Calculations with PET-OMAD-S in UPET determine at which strain along [001] under uniaxial stress the uniaxial stress of InAuSn (Amm2) comes to −0.381 GPa within 0.070 GPa. The available settings are limited to -2, -1, +1 and +2 %.

Our starting point is −2 %, with a result of −0.706 GPa.

The current value is too low. Since more stretching needs more tensile stress, the next run uses −1 % and gives −0.344 GPa.

This value is within the tolerance, which ends the search.